### Determination of the biaxial strain in the (0001) plane that gave ThGa2 (P6/mmm) the wanted maximum zone-centre phonon frequency without LO shift

The objective was a maximum zone-centre phonon frequency without LO shift of 272.8 cm⁻¹ (tolerance 2.0 cm⁻¹) for ThGa2 (P6/mmm), adjusted through the biaxial strain in the (0001) plane. Runs were done in UPET 0.3.1 with PET-OMat-S. The calculations could be set up at -1.5, -0.75, 0, +0.75 and +1.5 % and at no other settings.

The search started at −0.75 %, which gave 264.9 cm⁻¹. The first value was below the target. A probe at +0.75 % was made next and yielded 246.0 cm⁻¹. By linear estimate from the two latest runs, the target lay near −1.38 %. The next run used −1.5 % and gave 273.0 cm⁻¹. That value lay within the tolerance, and the search was closed.